# Screening crystals that contain lanthanum for a target value of the formation energy

Using PBEsol in Quantum ESPRESSO, the formation energy is calculated for one candidate after another, in order to find which of 14 crystals that contain lanthanum reaches -3.39 eV/atom within 0.10 eV/atom.

The volume per atom of each candidate is known from earlier calculations and is listed below.

<table>
<tr><th>candidate</th><th>volume per atom (Å³)</th></tr>
<tr><td>LaAlO3 (Imma)</td><td>10.8</td></tr>
<tr><td>La2ScAlO6 (P4/mmm)</td><td>11.9</td></tr>
<tr><td>La2Zn6Sn3 (P-62m)</td><td>21.2</td></tr>
<tr><td>LaH2 (rutile)</td><td>15.9</td></tr>
<tr><td>La4H2N3F (P2/m)</td><td>16.7</td></tr>
<tr><td>KLaTi2O6 (Pmm2)</td><td>11.8</td></tr>
<tr><td>LaSc6InN8 (C2/m)</td><td>12.3</td></tr>
<tr><td>La2AlRuO6 (Fm-3m)</td><td>11.4</td></tr>
<tr><td>La4HN3F2 (Pm)</td><td>16.9</td></tr>
<tr><td>LaFeO3 (P3m1)</td><td>13.2</td></tr>
<tr><td>La2Zn6Ge2Sn (Amm2)</td><td>19.5</td></tr>
<tr><td>LaAgF4 (P-6m2)</td><td>12.9</td></tr>
<tr><td>LaSnPb2 (P4/mmm)</td><td>28.2</td></tr>
<tr><td>LaScO3 (P-6m2)</td><td>18.3</td></tr>
</table>

Since earlier results for crystals that contain lanthanum show that a larger volume per atom mostly accompanies a higher formation energy, this relation serves as a guide in choosing among the candidates.

1. The first crystal calculated is LaFeO3, with a result of -2.13 eV/atom.
2. The value is too high. Taking LaAlO3 next, whose volume per atom is 10.8 Å³ and thus smaller, gives -3.42 eV/atom.

The search is thus complete: this crystal meets the requirement within the tolerance.